Among 8 crystals of space group Pn-3m, we look for one with a mean nearest-neighbour distance of 2.205 Å, to within 0.020 Å. Each candidate is calculated in turn with WC, using SIESTA. The mean atomic mass is already known for each candidate, as listed below.

```
candidate  mean atomic mass (u)
Cu2S                         53
Ag2S                         83
Li2O                         10
Au2S                        142
In2O                         82
Na2O                         21
Ag2O                         77
SiC2N4                       15
```

Earlier results for crystals of space group Pn-3m show that those with a higher mean atomic mass mostly have a larger mean nearest-neighbour distance, and this guides the choice. Our first choice is SiC2N4. The result is 1.294 Å. That is too low, so we turn to a crystal with a higher mean atomic mass: Ag2S, whose mean atomic mass is 83 u. It gives 2.326 Å. From a linear estimate based on the last two results, the target lies at a mean atomic mass of about 75 u. The nearest remaining candidate, Ag2O with 77 u, gives 2.049 Å. We are below the target, so we move to a higher mean atomic mass and take In2O (82 u). The result is 2.205 Å. The search is complete after four runs, since this crystal meets the requirement.